### Locating a specified longitudinal speed of sound among crystals of three elements

Objective: identify which of 12 crystals of three elements has a longitudinal speed of sound of 7.6 km/s, within 0.1 km/s. The longitudinal speed of sound is calculated with PET-MAD-S 1.6 in UPET 0.3.1, one candidate at a time.

Mean nearest-neighbour distance for each candidate, from earlier calculations:

```
candidate  structure  mean nearest-neighbour distance (Å)
Al2CdCu        P-3m1                                2.503
HfTa4C5         C2/m                                2.233
TiTaMo2         P2/m                                2.726
BaCdF4          R-3m                                2.379
MoSi3C4         P3m1                                1.899
Pd2SiGe         P2_1                                2.494
GaBP2           P3m1                                2.079
Nb4CN2        I4/mmm                                2.166
YPd2Si2       I4/mmm                                2.534
LaAl3Pt         I4mm                                2.624
GaAlP2          P3m1                                2.365
GaInP2          P3m1                                2.412
```

Among crystals of three elements, mean nearest-neighbour distance and longitudinal speed of sound mostly move in opposite directions in earlier results: a larger mean nearest-neighbour distance goes with a lower longitudinal speed of sound. The search uses this.

Candidate 1: TiTaMo2. Result: 4.7 km/s.

To raise the value, a crystal with a smaller mean nearest-neighbour distance is taken: GaAlP2, at 2.365 Å. Its result is 6.7 km/s.

Joining the last two results by a straight line gives a mean nearest-neighbour distance of roughly 2.203 Å for the target. The closest candidate left is HfTa4C5, with 2.233 Å. It gives 5.6 km/s.

Against the rule of thumb, HfTa4C5 moved the result away from the target. The mean nearest-neighbour distance does not determine the outcome alone. The search goes on. Since the value falls short of the target, MoSi3C4 is chosen next for its smaller mean nearest-neighbour distance of 1.899 Å. Result: 9.3 km/s.

From a straight line through the two latest results, the target corresponds to a mean nearest-neighbour distance of about 2.052 Å. The next candidate is GaBP2, at 2.079 Å, with a result of 7.6 km/s.

This crystal meets the target of 7.6 km/s within tolerance. The search ends after five runs.